### Locating a chosen band gap among crystals of two elements

Among 9 crystals of two elements, we seek one with a band gap of 1.352 eV within 0.200 eV. The calculations use PBE+D3(BJ) as implemented in VASP, one candidate at a time. For each candidate, the mean nearest-neighbour distance is known from previous calculations. These values are shown below.

```
candidate          mean nearest-neighbour distance (Å)
ZrCl3 (P6_3/mcm)                                  2.54
Y2Se3 (R-3m)                                      2.79
Al2Te3 (P-3m1)                                    2.74
SiSe2 (Ibam)                                      2.30
SnSe2 (CdI2 type)                                 2.73
VS2 (P6_3/mmc)                                    2.34
GeF2 (Pnma)                                       1.90
H2O (P4_2nm)                                      0.99
V2O5 (Cmcm)                                       1.70
```

Previous results on crystals of two elements indicate that the band gap is mostly smaller where the mean nearest-neighbour distance is larger. The search relies on this trend.

We compute Al2Te3 first and obtain 0.000 eV. The result is too low. We therefore pick a crystal with a smaller mean nearest-neighbour distance: VS2, at 2.34 Å. It gives 0.000 eV. The value lies below the target, so we move to a smaller mean nearest-neighbour distance. GeF2 has 1.90 Å and gives 4.154 eV. A straight line through the last two results puts the target at a mean nearest-neighbour distance of about 2.20 Å. Among the remaining candidates, SiSe2 comes nearest, at 2.30 Å. It gives 1.477 eV. The target, 1.352 eV, is thus met by this crystal. In total the search took four runs.